Our goal is a crystal with a bulk modulus of 239.96 GPa, within 8.00 GPa, among 12 crystals of two elements. With PET-OMat-S in UPET 0.3.1, we calculate one candidate at a time until we find one.

The following table shows the volume per atom for each candidate, as obtained in earlier calculations.

```
candidate   structure  volume per atom (Å³)
Si5Ge3           Pmm2                21.539
NbMo2          P4/mmm                16.545
Ge3Pb           P-4m2                28.549
Tl2Te5           I4/m                37.447
Ti3Ge           Pm-3n                16.055
CoRh        NiAs type                12.737
ZrO2         fluorite                11.169
CrPt4            I4/m                15.047
Pt2Os            Immm                15.101
Si9Pb             I-4                21.952
TaAg5            C2/m                17.684
Pd3Ge      Cu3Au type                15.184
```

Among crystals of two elements, earlier results show that the bulk modulus is mostly lower when the volume per atom is larger, which gives us a sensible order in which to test the candidates. We start with Pd3Ge, whose bulk modulus comes out as 169.38 GPa. Too low. A crystal with a smaller volume per atom should bring us closer, so we try ZrO2 with 11.169 Å³, which gives 235.59 GPa. ZrO2 meets the target of 239.96 GPa with 235.59 GPa, after two runs.